This section determines the pressure that brings the volume per atom of YGaN2 (P-4m2) to 13.76 Å³ within 0.03 Å³. The calculations use PBEsol in ABINIT. Our calculations admit no settings other than 0, 2.5, 5 and 7.5 GPa.

We begin at 0 GPa and obtain 14.46 Å³. The value so far is too high. Since pressure lowers the volume per atom, the next run moves to 5 GPa, which gives 13.98 Å³. A linear estimate from the last two runs places the target near 7.3 GPa. We run at 7.5 GPa, the closest available setting, and obtain 13.77 Å³. This lies within the tolerance, and the search ends after three runs.

The runs discussed so far are summarised in the following table, in chronological order.

<table>
<tr><th>pressure (GPa)</th><th>volume per atom (Å³)</th></tr>
<tr><td>0</td><td>14.46</td></tr>
<tr><td>5</td><td>13.98</td></tr>
<tr><td>7.5</td><td>13.77</td></tr>
</table>